## Volume per atom of Al3SbAs2 (Cm) and the biaxial strain in the (001) plane required for a given value

The task is to find the biaxial strain in the (001) plane at which Al3SbAs2 (Cm) has a volume per atom of 25.94 Å³, to within 0.05 Å³. The answer is sought through PET-MAD-S 1.6 calculations in UPET. Calculations are available at the following settings only: 0, +1, +2 and +3 %.

Starting at 0 %, one obtains 24.99 Å³. Given that stretching a crystal usually gives it more volume, a value that is too low points towards +1 %. The run at that setting gives 25.31 Å³. Drawing a straight line through the two latest results gives roughly +3.0 %. The run is made at +3 %, the nearest available, and returns 25.93 Å³. This falls within the tolerance of the target, so the search ends.